Selecting among crystals with the fluorite structure by minimum optical phonon frequency

Using SevenNet-l3i5 in SevenNet, we calculate the minimum optical phonon frequency of 12 crystals with the fluorite structure one by one until a value of 1252.7 cm⁻¹, within 30.0 cm⁻¹, is found. The table below gives the known mean atomic mass for every candidate.

```
candidate  mean atomic mass (u)
ScH2                      15.66
ErH2                      56.43
ZrO2                      41.07
LuH2                      59.00
CrH2                      18.00
TiSi2                     34.68
ZrS2                      51.78
ZrSe2                     83.06
NiW2                     142.12
PtW2                     187.59
NiSi2                     38.29
SiGe2                     57.78
```

Earlier results for crystals with the fluorite structure link a higher mean atomic mass to a lower minimum optical phonon frequency in most cases, and the candidates are chosen accordingly.

1. For PtW2, the first candidate, the minimum optical phonon frequency comes out as 74.6 cm⁻¹.
2. To raise the result, we select NiSi2, with a lower mean atomic mass of 38.29 u. Its value is 262.8 cm⁻¹.
3. The value is too low. We therefore turn to ScH2, whose mean atomic mass is lower at 15.66 u, and obtain 1271.8 cm⁻¹.

With a result matching 1252.7 cm⁻¹, this crystal is the one sought, identified after three runs.